## Searching crystals that contain silicon for a crystal with the minimum direct gap I need

The aim is to find, among 12 crystals that contain silicon, a crystal whose minimum direct gap is 4.1 eV to within 0.2 eV. Each candidate is calculated in turn with LDA using SIESTA. The geometries used here come from an earlier relaxation with PBE. Below are the candidates together with their mean atomic mass, which is known already.

| candidate | mean atomic mass (u) |
|---|---|
| KAlSiO4 (P6_3) | 22.6 |
| ZrTiSi2O8 (I-4m2) | 26.9 |
| HfSiC2 (P3m1) | 57.6 |
| SiGe (P3m1) | 50.4 |
| HfSiO4 (I4_1md) | 45.1 |
| CsAlSiO4 (P6_3) | 36.0 |
| RbAlSiO4 (P6_3) | 29.2 |
| SiGe (Cm) | 50.4 |
| ZrPtSi (half-Heusler) | 104.8 |
| TiSiO4 (I4_1md) | 23.3 |
| Sr2Si (Pnma) | 67.8 |
| NaAlSiO4 (P6_3) | 20.3 |

Earlier results for crystals that contain silicon show that those with a higher mean atomic mass mostly have a smaller minimum direct gap, which helps guide the choice of the next candidate.

Starting with TiSiO4, the calculation gives 1.4 eV.

That is too low, so the next candidate should have a mean atomic mass that is lower: NaAlSiO4, with 20.3 u. It gives 4.0 eV.

Since this meets the target value 4.1 eV, the search is finished.